The aim here is to find the share of Bi replaced by Sb that gives Pd3Bi2Se2 (C2/m) a density of 8.4 g/cm³, within 0.1 g/cm³. I ran the calculations with PBE in VASP 6.6.1. The settings are limited to 0, 25, 50, 75 and 100 %, so any run has to use one of them.

The first run, at 50 %, gave 8.7 g/cm³. The value is too high, and one run alone does not show the direction. A second run at 100 % gave 8.0 g/cm³. The last two runs put the target at about 71 % on a straight line. At 75 %, the nearest available setting, I got 8.3 g/cm³. Since this lies within the tolerance, no further runs were needed. The search took three runs in total.